**The biaxial strain in the (10-10) plane at which Ag (hcp) reaches a chosen minimum optical phonon frequency**

Using PBEsol in VASP, I searched for the biaxial strain in the (10-10) plane at which the minimum optical phonon frequency of Ag (hcp) equals 65.7 cm⁻¹, within a tolerance of 0.8 cm⁻¹. As it stands, we can compute results at -1.2, 0, +1.2 and +2.4 % and at no other settings.

A first run at 0 % gave a value of 72.8 cm⁻¹. Since the value was too high and the direction was not yet known, I made a second run at +2.4 %, obtaining 58.9 cm⁻¹.

Drawing a straight line through the last two results, one arrives at about +1.2 %. The closest setting available is +1.2 %, and it gave 65.6 cm⁻¹. As this is within the tolerance, no further runs were needed. The search took three runs in total.

Below is a table of all the runs mentioned, kept in their original order.

| strain (%) | min. optical phonon at Γ (cm⁻¹) |
|---|---|
| 0 | 72.8 |
| 2.4 | 58.9 |
| 1.2 | 65.6 |